### Selection of crystals that contain beryllium by maximum zone-centre phonon frequency without LO shift

For 14 crystals that contain beryllium, the maximum zone-centre phonon frequency without LO shift is calculated successively with SevenNet-l3i5 in SevenNet 0.13.0 until one is found with a value of 441.58 cm⁻¹, within 30.00 cm⁻¹.

Earlier calculations provide the volume per atom of each candidate, as listed in the following table.

| candidate | volume per atom (Å³) |
|---|---|
| KBe2BCl2O3 (R32) | 16.88 |
| NaBe2BO3F2 (R32) | 11.01 |
| MgBePb2As4 (I-4) | 26.96 |
| BeBr2 (P3_121) | 26.86 |
| ZnBe2Br6 (C222) | 35.58 |
| Be4HgTe5 (I-4m2) | 25.28 |
| MnBeSeS (Pmm2) | 20.01 |
| BePbS2 (R-3m) | 18.57 |
| LiBeCuIr (F-43m) | 11.01 |
| BePbSeS (Pmm2) | 24.21 |
| BeCu3O4 (P3m1) | 10.27 |
| BeAg4O6 (R-3m) | 15.00 |
| Be2Cd3Te5 (R3m) | 30.96 |
| BeCu4O6 (R-3m) | 11.67 |

Among crystals that contain beryllium, previous calculations indicate that a larger volume per atom generally accompanies a lower maximum zone-centre phonon frequency without LO shift. The search is directed accordingly.

The search begins with MnBeSeS, for which the calculation gives 516.06 cm⁻¹. Because this value is above the target, the next calculation concerns BePbSeS, whose volume per atom is larger, at 24.21 Å³. It returns 520.90 cm⁻¹. Against the expectation from the rule of thumb, BePbSeS gives a value further from the target. The volume per atom is therefore not the sole factor, and the search proceeds. As the result is too high, BeBr2 is chosen next, its volume per atom of 26.86 Å³ being larger. It produces 558.09 cm⁻¹. The calculation for BeBr2 departs from the target rather than approaching it. This indicates that other factors besides the volume per atom play a part. The search goes on. Since the value exceeds the target, the search turns to a crystal with a larger volume per atom, namely Be2Cd3Te5 (30.96 Å³). The result is 445.34 cm⁻¹. Accordingly, this is the crystal sought, and no further candidates need to be examined.